For BN (zinc blende), we search for the biaxial strain in the (001) plane that gives an isotopically pure lattice thermal conductivity at 300 K of 1403 W/(m K), within 30 W/(m K), using PBEsol as implemented in VASP. We compute this quantity only at -1.5, 0, +1.5 and +3 %.

At 0 %, the calculation yields 1830 W/(m K).

This is too high, and a single run does not show which way to go, so we add a second run at +1.5 %, which gives 1625 W/(m K).

Drawing a straight line through the two latest results places the target at about +3.1 %. At the nearest setting, +3 %, we find 1382 W/(m K).

This run satisfies the tolerance and completes the search.